The aim of this search is to find which of 10 crystals of space group Imm2 that contain carbon has a density of states near the Fermi level of 0.65 states/eV per atom, within 0.01 states/eV per atom. The density of states near the Fermi level is calculated with PBEsol in Quantum ESPRESSO for one candidate at a time. The following table collects the mean nearest-neighbour distance of every candidate, taken from earlier calculations.

```json
[
  {"candidate": "Ti2MoCN2", "mean nearest-neighbour distance (Å)": 2.0971},
  {"candidate": "Ti2NbCN2", "mean nearest-neighbour distance (Å)": 2.1121},
  {"candidate": "Ta2W2CN3", "mean nearest-neighbour distance (Å)": 2.1848},
  {"candidate": "Hf2Ti2NbC5", "mean nearest-neighbour distance (Å)": 2.1961},
  {"candidate": "Cd2ReC2", "mean nearest-neighbour distance (Å)": 2.1355},
  {"candidate": "Zr2HfCN2", "mean nearest-neighbour distance (Å)": 2.2744},
  {"candidate": "Zr2NbCN2", "mean nearest-neighbour distance (Å)": 2.2350},
  {"candidate": "Sc3CoB2C2", "mean nearest-neighbour distance (Å)": 1.9090},
  {"candidate": "Hf2NbCN2", "mean nearest-neighbour distance (Å)": 2.2218},
  {"candidate": "NbSi2Ge2C", "mean nearest-neighbour distance (Å)": 2.1646}
]
```

Earlier results suggest a useful rule for crystals of space group Imm2 that contain carbon: where the mean nearest-neighbour distance is larger, the density of states near the Fermi level is mostly lower. The search followed this rule in choosing candidates.

As a starting point, Ti2MoCN2 is calculated, giving a density of states near the Fermi level of 0.41 states/eV per atom. This is too low, so a crystal with a smaller mean nearest-neighbour distance is tried next: Sc3CoB2C2, whose mean nearest-neighbour distance is 1.9090 Å. It gives 0.65 states/eV per atom. This crystal therefore meets the target of 0.65 states/eV per atom, and no further candidates need to be examined.